Tuning the mean nearest-neighbour distance of Fe4Ni7Pt5 (P-4m2) by shear strain between [100] and [001]

At which shear strain between [100] and [001] does the mean nearest-neighbour distance of Fe4Ni7Pt5 (P-4m2) reach 2.588 Å, within 0.002 Å? We answered this with calculations using MACE-MPA-0 in MACE 0.3.16. The available runs are restricted to 0, +1.5, +3 and +4.5 %, and intermediate settings were not computed.

At 0 %, the starting point, the result is 2.602 Å. With the first run at an extreme setting giving too high a value, there was only one way to go, and +3 % was run next, giving 2.570 Å. From a straight line through the two latest points, the target should lie at about +1.3 %. The closest setting, +1.5 %, gives 2.587 Å. With this the target of 2.588 Å is met within the tolerance, and the search is complete.